The task here is to find the biaxial strain in the (0001) plane that brings the volume per atom of Si7Ge3 (R3m) to 20.32 Å³, with a tolerance of 0.07 Å³. The answer comes from calculations with Tersoff using LAMMPS. Calculations are available only at the following settings: -1.5, 0, +1.5 and +3 %.

Our starting point is +1.5 %, which gives 21.24 Å³. The value so far is too high. Since stretching a crystal usually gives it more volume, the next setting should lie on the side this indicates, so we try -1.5 %. It gives 20.30 Å³. That is close enough to 20.32 Å³, and the search stops after two runs.